Calculations with PBE, run in the unnamed plane-wave code, are used to find the biaxial strain in its plane at which CoCl2 (single layer) has an ionisation energy of 6.48 eV to within 0.01 eV. Only the following settings can be calculated: 0, +1.2, +2.4 and +3.6 %.

At 0 %, the first result is 6.31 eV.
Because the opening run sat at an extreme of the range and fell short, the search can move in one direction only. +1.2 % is next and yields 6.37 eV.
The straight line through the two most recent runs meets the target at about +3.4 %. At +3.6 %, the nearest setting, the result is 6.48 eV.
The result is close enough to the target, and no further runs are needed.